The target is an effective electron mass of 0.236 mₑ, within 0.030 mₑ. The candidates are 14 crystals that contain oxygen. Each run uses PBEsol+D3(BJ) in GPAW 26.7.0 on one candidate. A prior relaxation with r2SCAN provided the structures for these calculations.

The following table gives the band gap of each candidate. The values come from earlier calculations.

<table>
<tr><th>candidate</th><th>band gap (eV)</th></tr>
<tr><td>SiSn3O8 (P-4m2)</td><td>1.9</td></tr>
<tr><td>ZnGe2O3 (C2/m)</td><td>1.9</td></tr>
<tr><td>Si2GeSnO8 (P3)</td><td>3.0</td></tr>
<tr><td>Mg2Zn2SiSnO8 (Imm2)</td><td>1.9</td></tr>
<tr><td>MgGeO3 (R32)</td><td>3.1</td></tr>
<tr><td>Zn4SiSnO8 (F-43m)</td><td>1.4</td></tr>
<tr><td>Si3SnO8 (P-4m2)</td><td>3.6</td></tr>
<tr><td>Na3LiO2 (Pn-3m)</td><td>2.5</td></tr>
<tr><td>SrSnO3 (P6_3mc)</td><td>2.4</td></tr>
<tr><td>ZnIn2SnO6 (R3)</td><td>1.2</td></tr>
<tr><td>KLaSn2O6 (P4/mmm)</td><td>1.5</td></tr>
<tr><td>Mg4SiSnO8 (F-43m)</td><td>3.2</td></tr>
<tr><td>RbCdCO3F (P-6m2)</td><td>1.6</td></tr>
<tr><td>Li8GeSnO8 (Amm2)</td><td>3.3</td></tr>
</table>

Among crystals that contain oxygen, a larger band gap mostly goes with a larger effective electron mass. The search uses this to pick candidates.

Candidate 1 is Mg2Zn2SiSnO8, with an effective electron mass of 0.280 mₑ. This result is too high. A crystal with a smaller band gap is therefore next. This is KLaSn2O6, with a band gap of 1.5 eV. It gives 0.209 mₑ. The result matches the target of 0.236 mₑ within the tolerance. The search ends with this crystal.